Finding the biaxial strain in the (010) plane that gives ZrTiSi4 (F222) a chosen strain normal to the plane

The task is to find the biaxial strain in the (010) plane at which ZrTiSi4 (F222) has a strain normal to the plane of −0.18 %, within 0.04 %, using PBE in CP2K. The choice is limited to -1.6, -0.8, +0.8 and +1.6 %, since runs are possible only there.

Starting at +1.6 %, the value is −0.41 %. −0.8 % comes next and gives 0.22 %. It was chosen because the value so far is too low and a crystal that is stretched in a plane usually gets thinner across it. A linear estimate from the last two runs puts the target near +0.72 %. The closest available setting is +0.8 %, which gives −0.21 %. That is close enough to −0.18 %. The search needed three runs in all.